**Selecting one of the films that contain tellurium by its electron affinity**

The aim was to find, among 11 films that contain tellurium, a crystal whose electron affinity is 4.37 eV to within 0.06 eV. Each candidate was calculated separately using LDA in PySCF. The geometries used here come from an earlier relaxation with PBE.

Listed here is the band gap of each candidate, as obtained in earlier calculations.

```
candidate,crystal structure,film,band gap (eV)
GeSn4Te4Se(11-20),R3m,8.8 Å,0.65
Li2Te(111),–,"11 Å, Li at the surface",2.99
TlMo3Te3(0001),P6_3/m,9.2 Å,0.20
PbTe(001),rock salt,16.4 Å,0.82
CdSnTe2(11-20),R-3m,8.9 Å,0.30
CdTe(110),zinc blende,11.7 Å,1.21
Pb2TeS(11-20),R-3m,8.9 Å,1.10
Li4In2Te3(111),–,"11 Å, In at the surface",1.62
Hg2TeSe(11-20),P3m1,9.1 Å,0.74
Ge2SnTe2S(010),Cm,4.2 Å,1.00
Pb3Te2Se(10-10),P-3m1,15.8 Å,0.55
```

The choice of the next candidate is guided by earlier results for films that contain tellurium, in which a larger band gap mostly coincided with a smaller electron affinity. The first candidate is TlMo3Te3(0001), with a calculated electron affinity of 4.59 eV. That is too high, so the next candidate should have a larger band gap: CdSnTe2(11-20), at 0.30 eV. It gave 4.53 eV. Since the result is above the target, I chose a crystal with a larger band gap, namely Pb3Te2Se(10-10) (0.55 eV), which gave 4.29 eV. I have to report that the search did not turn up the crystal. From the data collected so far, and following the selection rule, its band gap ought to lie between 0.30 eV and 0.55 eV. No candidate that has not yet been tried sits in that window. For reference, the closest result was 4.29 eV for Pb3Te2Se(10-10).